Using PBEsol in VASP, I look for the biaxial strain in the (0001) plane at which the volume per atom of Si3Ge2Sn (P3m1) equals 23.331 Å³, within 0.040 Å³. Keep in mind that the calculations cover just -0.5, 0, +0.5 and +1 %. Values in between were not computed.

I begin with 0 %, which yields 23.080 Å³. The value so far is too low. Since stretching a crystal usually gives it more volume, I know which side to search on, and I try +1 % next. It gives 23.444 Å³. Drawing a straight line through the last two results, I expect the target near +0.69 %. I run the closest available setting, +0.5 %, and get 23.262 Å³. No setting reaches the target within the tolerance. The neighbouring settings +0.5 % and +1 % give results on either side of 23.331 Å³, but neither is close enough. The closest is +0.5 %, with 23.262 Å³. A straight line between the two results reaches 23.331 Å³ at about +0.69 %.